We looked for the biaxial strain in the (001) plane that brings the band gap of MnO2 (rutile) to 0.39 eV, with a tolerance of 0.01 eV, using LDA+U in the unnamed code. The structures we used were relaxed beforehand with a different method, PBEsol. Our choice was restricted to the settings we could actually run, which were -1.5, -1, -0.5 and 0 %.

We started at -0.5 % and got 0.33 eV. That falls short of the target. To find out which direction helps, we made a second run at -1.5 % and got 0.39 eV. This meets the target of 0.39 eV within the tolerance, which ends the search.